The question is which of 16 gallium-doped crystals has a substitution energy of 0.70 eV, within 0.07 eV. I answer it by calculating the candidates one after another with PBE in GPAW 26.7.0.

For each candidate, the change in volume per atom from earlier calculations is listed below.

| candidate | crystal structure | defect | change in volume (%) |
|---|---|---|---|
| ZnCd3Te3Se | R3m | Ga-doped, cell of 32 atoms | 0.07 |
| Li2AlInS4 | I-4 | Ga-doped, cell of 32 atoms | -1.48 |
| SiGe2Sn | R3m | Ga-doped, cell of 28 atoms | 0.05 |
| SiGe2C | P3m1 | Ga-doped, cell of 36 atoms | -0.57 |
| Si14GeSn | P-42m | Ga-doped, cell of 32 atoms | 0.61 |
| Zn6SeS5 | P3m1 | Ga-doped, cell of 36 atoms | 1.31 |
| SiGe5 | R3 | Ga-doped, cell of 24 atoms | 0.54 |
| SiGe3 | P3m1 | Ga-doped, cell of 32 atoms | 0.16 |
| WMoSi4 | P2 | Ga-doped, cell of 36 atoms | 0.58 |
| Si5Ge6Sn | P3m1 | Ga-doped, cell of 36 atoms | 0.22 |
| NbC | zinc blende | Ga-doped, cell of 32 atoms | -0.15 |
| SiGe4C | P3m1 | Ga-doped, cell of 24 atoms | -0.26 |
| Si7Sn | P-43m | Ga-doped, cell of 32 atoms | 0.53 |
| ZnCd2S3 | P3m1 | Ga-doped, cell of 24 atoms | 1.79 |
| Si4Ge3Sn | R3m | Ga-doped, cell of 32 atoms | -1.51 |
| GeSiC2 | R3m | Ga-doped, cell of 28 atoms | 1.07 |

Among gallium-doped crystals, earlier results show that a larger change in volume per atom mostly goes with a higher substitution energy. I let this guide which candidate to try.

The first calculation, for Ga-doped SiGe5, gives 0.02 eV. The value is below the target. I therefore chose Ga-doped Zn6SeS5, with its larger change in volume per atom of 1.31 %, and got 1.51 eV. A straight line through the last two results puts the target at a change in volume per atom of about 0.89 %. Of the remaining candidates, Ga-doped GeSiC2 comes nearest (1.07 %), and it gives 0.69 eV. This crystal meets the target of 0.70 eV, and I stopped the search here.